The question is at what pressure the mean nearest-neighbour distance of InTlSe2 (I4/mcm) reaches 2.722 Å, to within 0.003 Å. It is answered by calculations with LDA in Quantum ESPRESSO. Worth bearing in mind that runs are limited to 0, 1.5, 3, 4.5 and 6 GPa.

At 0 GPa the calculation returns 2.782 Å. 3 GPa was chosen next because pressure usually brings the atoms closer together and the last value was too high. It comes out at 2.748 Å. The last step went the right way but not far enough, so the next run is at 6 GPa, further on. It gives 2.723 Å. That is near enough to 2.722 Å. Search finished after three runs.